In this example we want to find the biaxial strain in the (100) plane at which the volume per atom of RuO4 (C2/c) comes to 14.54 Å³, within 0.03 Å³. We answer this with calculations using r2SCAN+D3(BJ) in VASP 6.6.1. Only -3, -2, -1 and 0 % are available as settings for the runs, and any answer must be chosen from among them.

We begin with a first run at −3 %, which gives 13.92 Å³. Because the current value is too low, we need to push it the other way. Here a basic physical fact helps: stretching a crystal usually gives it more volume. Following it, we choose −1 % and obtain 14.34 Å³. A linear estimate from the last two runs points to roughly 0.0 %. The nearest setting we can use is 0 %, which gives 14.55 Å³. That result is close enough to the target, 14.54 Å³, and the search ends after three runs.